The aim of this search is to identify, among 10 crystals of the Cu3Au type, one whose Fermi velocity equals 4.9 ×10⁵ m/s to within 0.2 ×10⁵ m/s. Each candidate was calculated individually with GPAW at the PW91 level.

The following table lists, for each candidate, the mean nearest-neighbour distance established in earlier calculations.

```
candidate  mean nearest-neighbour distance (Å)
Fe3Sn                                   2.6951
MnNi3                                   2.5202
Ni3Pt                                   2.5854
Cu3Pt                                   2.6427
Fe3Ge                                   2.5784
FePt3                                   2.7679
LiAl3                                   2.8541
YPt3                                    2.9153
FeNi3                                   2.5052
Ag3Pt                                   2.8912
```

Previous results for crystals of the Cu3Au type show a general tendency for the Fermi velocity to be higher when the mean nearest-neighbour distance is larger, and candidates were chosen with this in mind.

Starting with Fe3Ge, the calculated Fermi velocity is 2.5 ×10⁵ m/s.

Being below the target, this result points to a larger mean nearest-neighbour distance. Fe3Sn, with 2.6951 Å, was therefore calculated next and gives 2.9 ×10⁵ m/s.

The result is under the target, so we moved to LiAl3, a crystal with a larger mean nearest-neighbour distance (2.8541 Å). Its value is 11.6 ×10⁵ m/s.

Joining the last two points by a straight line suggests a mean nearest-neighbour distance of roughly 2.7317 Å. We therefore calculated FePt3 (2.7679 Å), the closest of those left, obtaining 3.0 ×10⁵ m/s.

The search ended without success. Judging from the values already computed and from the rule by which candidates were chosen, a suitable crystal would have its mean nearest-neighbour distance in the range 2.7679 Å to 2.8541 Å. No remaining candidate meets this condition. Of those calculated, FePt3 came closest, at 3.0 ×10⁵ m/s.